**Screening crystals of two elements by phonon-limited resistivity at 300 K**

Which of 10 crystals of two elements has a phonon-limited resistivity at 300 K of 19 μΩ cm, within 1 μΩ cm? We calculate the phonon-limited resistivity at 300 K with r2SCAN in the unnamed plane-wave code, one candidate after another.

For each candidate, the Drude plasma energy is already known from earlier calculations:

```
candidate            Drude plasma energy (eV)
Lu4O (Pm-3m)                            3.889
Ta3Pd2 (I4/mmm)                         5.088
Au3Pd (Pmm2)                            6.776
NiCu2 (I4/mmm)                          6.439
LiPd (WC type)                          6.266
InAg3 (I4/mmm)                          8.732
NiSi2 (fluorite)                        5.389
Nb3W (Fm-3m)                            8.604
MgCu2 (cubic Laves)                     7.713
InPt3 (Cu3Au type)                      4.999
```

Earlier results establish a rule that holds for crystals of two elements: as the Drude plasma energy rises, the phonon-limited resistivity at 300 K mostly falls. This rule steers the search.

The first candidate is Au3Pd, and its phonon-limited resistivity at 300 K comes out as 3 μΩ cm. This is too low, so we turn to a crystal with a lower Drude plasma energy: NiSi2, with 5.389 eV, which gives 12 μΩ cm. A linear estimate from the last two results places the target near a Drude plasma energy of 4.310 eV. The nearest remaining candidate is Lu4O (3.889 eV), which yields 72 μΩ cm. A straight line through the last two results puts the target at a Drude plasma energy of about 5.214 eV. Of the remaining candidates, Ta3Pd2 comes closest, with 5.088 eV, and gives 20 μΩ cm. This crystal meets the target of 19 μΩ cm, and the search stops.